**Finding the strain along [0001] under uniaxial stress at which MgZnO2 (P3m1) reaches a given volume per atom**

At which strain along [0001] under uniaxial stress does the volume per atom of MgZnO2 (P3m1) come to 11.71 Å³, to within 0.01 Å³? We answer this question with PET-OMAD-S+D3(BJ) calculations in UPET. The search is restricted to the settings at which runs can be performed, namely -1, 0, +1 and +2 %.

The calculation at 0 %, our starting point, gives 11.62 Å³. Because stretching a crystal usually gives it more volume, a result that is too low tells us on which side of the current setting to look. The next run uses +1 % and yields 11.67 Å³.

From a linear estimate based on the last two runs, the target should be reached at about +1.8 %. The run at +2 %, the nearest possible setting, gives 11.71 Å³. This lies within the tolerance of the target, and the search ends here after three runs.